**Screening crystals that contain phosphorus by their minimum optical phonon frequency**

In this example we search among 11 crystals that contain phosphorus. The goal is a minimum optical phonon frequency of 268.94 cm⁻¹, within 6.00 cm⁻¹. We run WC calculations in GPAW, one candidate after another. We already know the bulk modulus for every candidate from earlier calculations. Here they are.

```
candidate	structure	bulk modulus (GPa)
ZrCoP	half-Heusler	182.41
Al4As3P	Amm2	76.13
GaP	wurtzite	87.08
GaBP2	P-4m2	118.42
AlP	wurtzite	87.24
AlB2AsP2	I-4m2	124.23
BP	wurtzite	170.30
Al3P2N	P3m1	102.90
Al3AsP2	I-4m2	82.22
Al3As2P	P3m1	77.23
ScPdP	half-Heusler	130.14
```

The bulk modulus is a good guide here. For crystals that contain phosphorus, earlier results show that a higher bulk modulus mostly means a higher minimum optical phonon frequency. We choose candidates with this in mind.

1. We start with AlB2AsP2. The calculation gives 143.29 cm⁻¹.
2. This falls short of the target. Next we look for a higher bulk modulus. We take ZrCoP, whose bulk modulus is 182.41 GPa. It yields 266.82 cm⁻¹.

So this crystal matches the target of 268.94 cm⁻¹. We can stop the search now.